Al2GaSb3 (P3m1): finding the biaxial strain in the (10-10) plane that gives a target mean nearest-neighbour distance

At which biaxial strain in the (10-10) plane does the mean nearest-neighbour distance of Al2GaSb3 (P3m1) come to 2.6363 Å, within 0.0008 Å? We answered this with PET-OMAD-S+D3(BJ) calculations in UPET. Only 0, +0.8, +1.6 and +2.4 % are available as settings for the runs.

Starting at +2.4 %, we obtain 2.6397 Å. The current result is too high. Because stretching a crystal usually moves its atoms apart, the search moved to +1.6 %, which gave 2.6359 Å. The target was 2.6363 Å, and this result is within the tolerance. The search ended after two runs.